The aim is to find the share of Ga replaced by Al at which GaP (zinc blende) has a maximum zone-centre vibration frequency of 426.1 cm⁻¹, to within 0.5 cm⁻¹. Calculations use PBE in VASP. Runs are possible only at 0, 25, 50, 75 and 100 %.

We start at 25 %. The result is 417.4 cm⁻¹. The value is below the target. To find the direction, we run at 50 % and get 423.5 cm⁻¹.

The direction was right, the step too short. We continue to 75 % and get 425.1 cm⁻¹. From a straight line through the last two points, the target lies at about 91 %. The run at 100 % gives 426.3 cm⁻¹. The target is met within the tolerance, and the search is complete.